The surface energy across films with (11-20) faces and a match to the target

My goal was to find, among 11 films with (11-20) faces, one whose surface energy comes to 0.862 J/m² within 0.030 J/m². I ran PET-MAD-S 1.6+D3(BJ) calculations in UPET 0.3.1 for one candidate at a time.

From earlier calculations, the mean nearest-neighbour distance of each candidate is already known:

| candidate | crystal structure | film | mean nearest-neighbour distance (Å) |
|---|---|---|---|
| In5As2P3(11-20) | R3m | 4.2 Å | 2.524 |
| Al4SbAs3(11-20) | R3m | 8.3 Å | 2.455 |
| ScInCdO4(11-20) | R3m | 5.1 Å | 2.043 |
| Al2SbAs(11-20) | R3m | 10.4 Å | 2.490 |
| AlBN2(11-20) | P3m1 | 12.8 Å | 1.575 |
| Ag2IBr(11-20) | R3m | 6.7 Å | 2.680 |
| Ga2InSbAs2(11-20) | P3m1 | 6.4 Å | 2.518 |
| MgCd2O3(11-20) | P3m1 | 7.0 Å | 2.016 |
| In5As3P2(11-20) | R3m | 8.6 Å | 2.560 |
| Cd3TeSeS(11-20) | P3m1 | 4.4 Å | 2.552 |
| Al2PN(11-20) | P3m1 | 5.2 Å | 1.954 |

The choice was guided by earlier results on films with (11-20) faces: those with a larger mean nearest-neighbour distance mostly have a lower surface energy.

1. For In5As3P2(11-20), my first calculation, I got 0.739 J/m².
2. That was too low. I tried Al4SbAs3(11-20) next, with a mean nearest-neighbour distance of 2.455 Å, which is smaller, and found 0.865 J/m².

That makes this the crystal I was after, matching 0.862 J/m² closely enough.